Searching crystals that contain oxygen for a target shear modulus

Here I try to find, out of 8 crystals that contain oxygen, one whose shear modulus is 112.87 GPa within 3.00 GPa. Each candidate is calculated separately with PBEsol in the unnamed plane-wave code. From earlier calculations, I already have the formation energy for every candidate:

```
candidate     structure  formation energy (eV/atom)
KNaTa2O6         P4/mmm                       -2.71
MgZnAl2Ga2O8       Imm2                       -2.45
NbVMn2O7             Cm                       -2.14
Zn3CdO4            Pmm2                       -1.33
Sc2InCu3O6         C2/m                       -1.97
Ba2MnCrO6        P4/mmm                       -2.33
Na2TaNbO6        P4/mmm                       -2.61
Bi8TeSe3O8         C2/m                       -1.00
```

I chose candidates with this in mind: among crystals that contain oxygen, earlier results show that the shear modulus is mostly lower where the formation energy is higher.

Starting with Ba2MnCrO6, I obtain a shear modulus of 105.56 GPa.

Since the value is below the target, I choose MgZnAl2Ga2O8, whose formation energy is lower at -2.45 eV/atom. Its result is 89.29 GPa.

The result for MgZnAl2Ga2O8 moved away from the target, against the rule of thumb, so the formation energy is not all that counts. I continue the search. To bring the value up, I pick KNaTa2O6, with a lower formation energy (-2.71 eV/atom), and get 120.21 GPa.

A linear estimate gives a formation energy of about -2.65 eV/atom. The nearest remaining candidate is Na2TaNbO6 with -2.61 eV/atom, and its result is 112.21 GPa.

This crystal meets the target of 112.87 GPa, which ends the search.